At which biaxial strain in the (0001) plane does the in-plane stress of MnSb (NiAs type) come to 1.5 GPa, within 0.2 GPa? Calculations with PBE, performed in VASP, are used to answer this. Only the following settings can be evaluated: -2, -1, +1 and +2 %.

At -2 %, the initial run gives -2.4 GPa. At this stage the result is too low. It is known that more stretching needs more tensile stress. The search therefore moves to -1 %, where the value is -1.2 GPa. The linear estimate based on the last two runs is approximately +1.3 %. The closest setting that can be used is +1 %, and it yields 1.1 GPa. The change was in the correct direction but insufficient, so the search continues further to +2 %, where the value is 2.2 GPa. Although the results for +1 % and +2 % enclose the target of 1.5 GPa, neither lies within the tolerance, and no setting between them is available. The closest result is 1.1 GPa, obtained with +1 %. A linear estimate puts the required setting at about +1.4 %.